Which of 8 films that contain zinc has a surface energy of 0.4 J/m², give or take 0.1 J/m²? To answer this, we calculate the surface energy of one candidate after another, using SevenNet-l3i5+D3(BJ) in SevenNet.

For every candidate the mean nearest-neighbour distance is known from earlier calculations, and the table below summarises these values.

```
candidate        crystal structure    film  mean nearest-neighbour distance (Å)
ZrZnO3(11-20)                  R3c   5.3 Å                               1.9749
MgZnCdO3(100)               P2_1/m  11.0 Å                               2.0906
InGaZnO4(11-20)                R3m   5.0 Å                               1.9532
MgZnSe2(11-20)                 R3m   8.2 Å                               2.4501
ZnCd2Te3(11-20)               P3m1   4.6 Å                               2.6863
ScZnInO4(11-20)                R3m   5.2 Å                               1.9858
NaZnP(100)                  P4/nmm   6.0 Å                               2.5658
Mg4ZnO5(100)                  C2/m  12.9 Å                               2.0115
```

We can guide the search with a trend seen in earlier results for films that contain zinc: where the mean nearest-neighbour distance is larger, the surface energy is mostly lower.

As a first candidate we take ScZnInO4(11-20), which gives 1.3 J/m². Since we are above the target, the next candidate should have a larger mean nearest-neighbour distance. We choose MgZnSe2(11-20), whose mean nearest-neighbour distance is 2.4501 Å, and get 0.6 J/m². A straight line through the last two results puts the target at a mean nearest-neighbour distance of about 2.5828 Å. Of the candidates left, NaZnP(100) is closest, at 2.5658 Å. It gives 0.7 J/m². The result for NaZnP(100) moved away from the target, against the rule of thumb, so the mean nearest-neighbour distance is not all that counts. We continue the search. Because the value is above the target, we look for a larger mean nearest-neighbour distance and take ZnCd2Te3(11-20) (2.6863 Å). Its result is 0.3 J/m². This is the crystal we wanted, found after four runs.